Which of these 9 crystals of space group R-3m has a formation energy of -1.555 eV/atom, within 0.070 eV/atom? We calculate the formation energy one candidate at a time with PBEsol in VASP 6.6.1.

Here is the mean atomic mass of every candidate, which we know beforehand.

```
candidate   mean atomic mass (u)
TaCo2Ni                       89
Rh2W2C                       117
Sr2Ir3O8                      68
K5Br2Cl3                      46
BaSnF6                        46
Hf4C3N                        96
Fe3Ni4Pt                      75
Sc4Ga2PtIr                    88
MgZrN2                        36
```

Earlier results for crystals of space group R-3m show that those with a higher mean atomic mass mostly have a higher formation energy. We use this to choose the next candidate. For BaSnF6, the first candidate, the formation energy is -3.099 eV/atom. Below the target, so a higher mean atomic mass is next: Sc4Ga2PtIr with 88 u. Result: -0.864 eV/atom. A straight line through the last two results puts the target at a mean atomic mass of about 75 u. The nearest remaining candidate is Fe3Ni4Pt, at 75 u, and it gives -0.043 eV/atom. Fe3Ni4Pt broke the pattern and moved away from the target. Mean atomic mass is only a guide, and we continue the search. Since that is too high, we choose Sr2Ir3O8, with a lower mean atomic mass of 68 u, and obtain -1.513 eV/atom. That matches the target -1.555 eV/atom within the tolerance, so this is the crystal we wanted.